Using PBEsol in VASP, we search for the strain along [11-20] under uniaxial stress at which the volume per atom of Si2C (P-3m1) equals 12.71 Å³ within 0.01 Å³. The available settings are limited to -0.75, 0, +0.75 and +1.5 %.

The first result, at -0.75 %, is 12.69 Å³. It is known that stretching a crystal usually gives it more volume. With the value too low, the next setting is 0 %, and it gives 12.75 Å³. Outcome: no suitable setting. The results for the neighbours -0.75 % and 0 % enclose 12.71 Å³, both outside the tolerance. -0.75 % is closest, giving 12.69 Å³. The line through both results meets the target at roughly -0.50 %.